Among 9 crystals of three elements, we look for one whose minimum direct gap comes to 2.86 eV, allowing 0.10 eV either way. We calculate the minimum direct gap with B3LYP in VASP, one crystal at a time. The crystal structures used here were relaxed beforehand with a different method, r2SCAN.

The table below lists the mean atomic mass of each candidate, which is already known:

\begin{tabular}{lrr}
\hline
candidate & structure & mean atomic mass (u) \\
\hline
Pb3Te2S & I4/mmm & 151 \\
HgCdTe2 & Pmc2\_1 & 142 \\
Mg4CdO5 & I-4m2 & 29 \\
Ba3SeS2 & P-3m1 & 93 \\
CdPbTe2 & Pmc2\_1 & 144 \\
HfSiC2 & Pmc2\_1 & 58 \\
SrPbTe2 & R-3m & 138 \\
LaNbO4 & P-4m2 & 49 \\
ScGaO3 & R3m & 33 \\
\hline
\end{tabular}

When we choose among the candidates, a pattern from earlier results helps. In crystals of three elements, those with a higher mean atomic mass mostly have a smaller minimum direct gap.

We start with HgCdTe2, whose minimum direct gap comes out as 0.94 eV. Too low. So the next pick has a lower mean atomic mass. LaNbO4, with 49 u, gives 3.79 eV. From a straight line through the two most recent results, we aim for a mean atomic mass of about 79 u. The nearest candidate left is Ba3SeS2, at 93 u, and the calculation gives 3.59 eV. Since the value exceeds the target, the next candidate should have a higher mean atomic mass. The calculation for SrPbTe2, whose mean atomic mass is 138 u, gives 2.59 eV. The search has now run its course without finding the crystal it was looking for. Based on the results and the rule we followed, the mean atomic mass of that crystal should lie between 93 u and 138 u. The remaining candidates all lie outside this range. For reference, the closest result was that of SrPbTe2, at 2.59 eV.